## SiGe (Pmma): finding the right biaxial strain in the (010) plane for a target maximum zone-centre phonon frequency without LO shift

So for SiGe (Pmma), we're looking for the biaxial strain in the (010) plane where the maximum zone-centre phonon frequency without LO shift comes out at 478.59 cm⁻¹, within 2.00 cm⁻¹. The runs are AM05, done in VASP. Runs are possible at -3, -2, -1 and 0 %. That's the full list.

Let's begin at -3 %. We get 511.11 cm⁻¹. Too high at the extreme setting. So we can drop that end and look only the other way. -2 % is next. The result is 501.79 cm⁻¹. The straight line through the last two results reaches the target near +0.5 %. So next is 0 %, the closest we have. That gives 478.06 cm⁻¹. Close enough to 478.59 cm⁻¹. We can stop.